# Finding the thickness of a film with (110) faces at which Mo (bcc) reaches a set surface energy

Aim: find the thickness of a film with (110) faces at which the surface energy of Mo (bcc) reaches 3.201 J/m², within 0.006 J/m². Calculations with PBEsol in the unnamed code answer this. Only the settings 6.6, 11.1, 15.5 and 19.9 Å can be computed.

The first run, at 15.5 Å, gives 3.082 J/m².

The value so far is too low. A second run follows at 19.9 Å, to see which way to go. Result: 3.081 J/m².

The value moved away from the target. So the next run goes the other way, to 6.6 Å. It gives 3.201 J/m².

This lies within the tolerance. The search is complete after three runs.